## Screening crystals of three elements for a given maximum zone-centre phonon frequency without LO shift

This section looks for a maximum zone-centre phonon frequency without LO shift of 313.19 cm⁻¹, within 20.00 cm⁻¹, among 10 crystals of three elements. We compute the maximum zone-centre phonon frequency without LO shift of each candidate separately, with MACE-MPA-0 in MACE.

The volume per atom of each candidate is known from earlier calculations. The values are listed below.

```
candidate,structure,volume per atom (Å³)
Al2CuPt,P4mm,14.5
CeMoSi,P4/nmm,20.2
Y2Mg3Sb4,P-43m,35.9
LaMg2Mn,P4/mmm,23.5
WTeO6,Pmma,14.2
Mg4ZnO5,Immm,9.7
Y2In3N5,R-3m,13.8
TaPbO3,cubic perovskite,13.7
GaNi7P2,I4/mmm,11.8
TiZnO3,C2/m,12.0
```

The choice follows a trend seen in earlier results for crystals of three elements. Those with a larger volume per atom mostly have a lower maximum zone-centre phonon frequency without LO shift.

The first candidate is LaMg2Mn. Its maximum zone-centre phonon frequency without LO shift comes out at 205.79 cm⁻¹. This is too low. So a crystal with a smaller volume per atom is next: CeMoSi, with a volume per atom of 20.2 Å³. It gives 324.23 cm⁻¹. The crystal matches the target within the tolerance. The search ends.